Finding the biaxial strain in the (001) plane that gives Zn2SiGeN4 (P2_1) a target in-plane stress

Target: an in-plane stress of 4.73 GPa for Zn2SiGeN4 (P2_1), within 1.00 GPa. Setting varied: biaxial strain in the (001) plane. Each run is calculated with MACE-MPA-0 in MACE. Runs are available only at the following settings: -3, -1.5, +1.5 and +3 %.

The first run, at -1.5 %, gives -5.18 GPa. The current value is too low. Since more stretching needs more tensile stress, the next run uses +1.5 %, which gives 5.09 GPa. With this result inside the tolerance, the workflow finishes after two runs. An interpolation between the runs puts the exact target of 4.73 GPa near +1.39 %.